I tried to determine the share of Ti replaced by Hf at which Ti3NiSi4 (Pm) reaches a density of states near the Fermi level of 0.471 states/eV per atom, allowing a deviation of 0.009 states/eV per atom. All runs were done with r2SCAN in VASP 6.6.1. My calculations are limited to the settings 0, 33.3, 66.7 and 100 %.

I started at 66.7 % and got 0.493 states/eV per atom. The value was above the target, but with only one run I did not know in which direction to change the setting. I therefore tried 0 % next and got 0.535 states/eV per atom. That step took me further from the target. I therefore went to the other side and calculated at 100 %, getting 0.450 states/eV per atom. My search ended without a suitable setting. The target of 0.471 states/eV per atom falls between the results of 66.7 % and 100 %, and since these are neighbours, there is nothing in between to try. The closest result is 0.450 states/eV per atom, for 100 %. Interpolating linearly, I would expect the target at about 84 %.